The task is to find, among 9 crystals that contain tellurium, a crystal whose elastic constant C12 is 37.4 GPa, within 0.9 GPa. Each candidate is calculated in turn with r2SCAN+D4 as implemented in VASP 6.6.1.

The table below lists the volume per atom of the candidates, as obtained in earlier calculations.

```json
[
  {"candidate": "CdTe", "structure": "zinc blende", "volume per atom (Å³)": 34.81},
  {"candidate": "BiSbTe2S", "structure": "R3m", "volume per atom (Å³)": 30.73},
  {"candidate": "Mg4Te3Se", "structure": "P3m1", "volume per atom (Å³)": 31.40},
  {"candidate": "CsKTe", "structure": "half-Heusler", "volume per atom (Å³)": 53.16},
  {"candidate": "MgTe", "structure": "zinc blende", "volume per atom (Å³)": 33.34},
  {"candidate": "ZnTe", "structure": "zinc blende", "volume per atom (Å³)": 28.19},
  {"candidate": "Bi2Te3", "structure": "R-3m", "volume per atom (Å³)": 35.29},
  {"candidate": "MgHgTe2", "structure": "P3m1", "volume per atom (Å³)": 34.24},
  {"candidate": "BeTe", "structure": "zinc blende", "volume per atom (Å³)": 22.42}
]
```

Earlier results for crystals that contain tellurium show a tendency for the elastic constant C12 to be lower when the volume per atom is larger. This is used to guide the selection.

The search begins with CsKTe. Its elastic constant C12 is 9.2 GPa.

Because this is too low, the search moves to Mg4Te3Se, a crystal with a smaller volume per atom of 31.40 Å³. Its result is 33.4 GPa.

From the last two results, a linear estimate suggests a volume per atom of about 27.80 Å³. We therefore calculate ZnTe, whose volume per atom of 28.19 Å³ is the closest left, and obtain 40.7 GPa.

A straight line through the last two results puts the target at a volume per atom of about 29.64 Å³. Of the crystals left, BiSbTe2S comes nearest, with 30.73 Å³, and gives 37.8 GPa.

This crystal matches the target of 37.4 GPa within the tolerance and is the one that was looked for.